## Adjusting biaxial strain in the (11-20) plane to reach a target minimum direct gap in Al2CS (P3m1)

To find the biaxial strain in the (11-20) plane that gives Al2CS (P3m1) a minimum direct gap of 3.256 eV (within 0.004 eV), we ran a series of HSE06 calculations in VASP 6.6.1. Before these calculations, all structures had been relaxed with PBEsol. For this question, the choice is limited to -2.4, -1.6, -0.8 and 0 %, since those are the only settings at which runs are possible.

We start at 0 %. This gives 3.228 eV. Starting from an extreme setting, the first result was too low. Settings on that side are exhausted by definition, so we move inward to −0.8 %. The result there is 3.257 eV. That result is close enough to the target, and the search ends.